We determine the strain along [1-100] under uniaxial stress at which the uniaxial stress of AlGaIn2O6 (R3) reaches 4.881 GPa, within 0.600 GPa, using PBE calculations in VASP 6.6.1. Calculations are available only at -2.4, -1.2, +1.2 and +2.4 %.

At -2.4 %, the first calculation yields -6.049 GPa. It is known that more stretching needs more tensile stress. As the result was too low, the search moved to +1.2 % and obtained 2.743 GPa. The linear estimate from the last two runs places the target near +2.1 %. We run at +2.4 %, the closest available setting, and obtain 5.268 GPa. With this, the search for 4.881 GPa is complete after three runs.

The runs described above are listed below in the order in which they were made.

```
strain (%)  uniaxial stress (GPa)
-2.4                       -6.049
1.2                         2.743
2.4                         5.268
```